The aim is to find which of 13 single layers that contain chlorine has an effective electron mass of 0.807 mₑ within 0.070 mₑ. Calculations with r2SCAN in VASP treat the candidates one after the other.

The table below gives the minimum direct gap of every candidate from earlier calculations.

```
candidate     minimum direct gap (eV)
In2BrCl                         2.859
PbCl2                           4.131
Sn2BiPCl2                       0.667
Sn2AsPCl2                       1.941
Sn2PNCl2                        0.988
CdCl2                           4.650
Mg2Br3Cl                        4.294
Zn3SiPb2Cl18                    1.849
Sn2SbPCl2                       1.102
YCl3                            5.646
PbClF                           4.684
HgCl2                           2.893
MgCl2                           7.060
```

In earlier results for single layers that contain chlorine, crystals with a larger minimum direct gap mostly show a larger effective electron mass. The search relies on this trend.

1. Mg2Br3Cl comes first, with a calculated effective electron mass of 0.373 mₑ.
2. This is too low, so we turn to a crystal with a larger minimum direct gap: YCl3, with a minimum direct gap of 5.646 eV, gives 1.960 mₑ.
3. A linear estimate from the last two results places the target near a minimum direct gap of 4.664 eV. The nearest remaining candidate, CdCl2 with 4.650 eV, yields 0.473 mₑ.
4. From a straight line through the two most recent results, the target corresponds to a minimum direct gap of about 4.874 eV. The closest remaining crystal is PbClF (4.684 eV), with a result of 0.554 mₑ.

The results to date and the search rule narrow the minimum direct gap of the wanted crystal to the range from 4.684 eV to 5.646 eV. No candidate that we have not yet tried falls within it, so the search stops after four runs. The closest value comes from PbClF, at 0.554 mₑ.